For Li2TaNbO6 (R-3), the pressure is sought at which the density comes to 5.86 g/cm³ (within 0.02 g/cm³). Calculations with PBE in SIESTA 5.4.2 were used for this. Apart from 0, 2, 4 and 8 GPa, no settings are accessible to the runs.

The initial run was done at 0 GPa and yields 5.83 g/cm³. The value so far is too low. Since pressure raises the density, the next run uses 4 GPa, which gives 5.99 g/cm³. The target is bracketed by 0 GPa and 4 GPa. At 2 GPa, which lies between them, 5.92 g/cm³ is obtained. The search ends without a match. The settings 0 GPa and 2 GPa are neighbours and bracket the target of 5.86 g/cm³, yet both results lie outside the tolerance. 0 GPa comes closest, giving 5.83 g/cm³, and linear interpolation places the target at about 0.7 GPa.